The question is which biaxial strain in the (001) plane brings the density of SnSiO4 (P2_1/c) to 5.752 g/cm³ within 0.020 g/cm³. I calculate this with PET-OMAD-S in UPET. The available settings are -2.4, -1.2, 0, +1.2 and +2.4 %, and I have no runs between them.

The run at −1.2 % comes first and gives 6.037 g/cm³. The last result was too high. Since stretching a crystal usually lowers its density, the target lies toward +1.2 %, and that run gave 5.843 g/cm³. Drawing a straight line through the last two results, I expect the target at about +2.3 %. At +2.4 %, the nearest setting, I get 5.747 g/cm³. This falls within the tolerance, so I ended the search.